Screening crystals of space group P4mm that contain iodine for a given band gap

The aim is to find, among 9 crystals of space group P4mm that contain iodine, a crystal whose band gap is 3.34 eV to within 0.10 eV. The band gap was computed with PBE in GPAW, one candidate at a time.

Earlier calculations give the volume per atom of every candidate. These values are collected in the table below.

| candidate | volume per atom (Å³) |
|---|---|
| NaAgHI | 24.2 |
| KLiHI | 28.1 |
| CsNaHI | 38.1 |
| NaBiI2F2 | 27.2 |
| RbNaICl | 39.4 |
| KNaHI | 32.6 |
| Zr2Ge2PI | 21.0 |
| RbNaHI | 35.1 |
| CsSrICl2 | 43.6 |

The choice is guided by earlier results for crystals of space group P4mm that contain iodine: those with a larger volume per atom mostly also have a larger band gap.

The first candidate is Zr2Ge2PI, whose band gap comes out as 0.00 eV. The result falls short of the target, which points to a crystal with a larger volume per atom. For RbNaHI, with 35.1 Å³, the value is 3.30 eV. With this result, the crystal is identified after two runs.